# Searching crystals that contain gallium for a target entropy at 298 K

Which of 9 crystals that contain gallium has an entropy at 298 K of 30.11 J/(K·mol of atoms), within 0.20 J/(K·mol of atoms)? The entropy at 298 K is calculated with PBEsol in VASP, one candidate at a time. From earlier calculations, the candidates have the following volumes per atom:

```
candidate              volume per atom (Å³)
AlGa3Sb4 (P-4m2)                      28.77
Ga2InAs2P (I-4m2)                     23.49
LiGa (Fd-3m)                          14.55
ScGaNi2 (Heusler)                     13.25
AlGa2InAs4 (I-42m)                    24.04
GaN (zinc blende)                     11.36
Ga4SbAs3 (I-42m)                      24.06
BaGaGeH (P3m1)                        20.43
LiGaGe (half-Heusler)                 17.45
```

In earlier results for crystals that contain gallium, those with a larger volume per atom mostly have a higher entropy at 298 K. The choice of candidate follows this trend. Candidate one is Ga4SbAs3, at 34.77 J/(K·mol of atoms). The value exceeds the target, which points to a smaller volume per atom. BaGaGeH, with 20.43 Å³, gives 30.24 J/(K·mol of atoms). The search ends here. This crystal meets the target of 30.11 J/(K·mol of atoms).